You want to know what biaxial strain in the (010) plane brings the strain normal to the plane of Ge2Bi2Te5 (Cm) to -0.21 %, give or take 0.02 %. I find out with PBEsol in VASP. The available runs cover -2, -1, +1 and +2 %, with nothing in between.

At -1 %, the first run comes out at 0.09 %. The value so far is too high. Since a crystal that is stretched in a plane usually gets thinner across it, I move to +1 %, which gives -0.09 %. From the last two runs, a linear estimate gives about +2.3 %. The nearest available setting is +2 %, and there I get -0.20 %. That result is close enough to -0.21 %, and the search ends after three runs.